# Finding the biaxial strain in the (010) plane that gives Li4TeO5 (P-1) a chosen minimum direct gap

In this part I wanted to find out at which biaxial strain in the (010) plane the minimum direct gap of Li4TeO5 (P-1) reaches 3.80 eV, within 0.01 eV. To answer this I ran calculations with r2SCAN+D3(BJ) in GPAW 26.7.0. All structures were taken from an earlier relaxation with PBEsol. My calculations are limited to the settings -4.5, -3, -1.5 and 0 %.

I started at 0 % and got 3.71 eV. Since I had started at one end of the range and the result was too low, I could only move in one direction. I chose -3 % next, and it gave 3.80 eV. I reached the target at -3 % with a value of 3.80 eV, after two runs.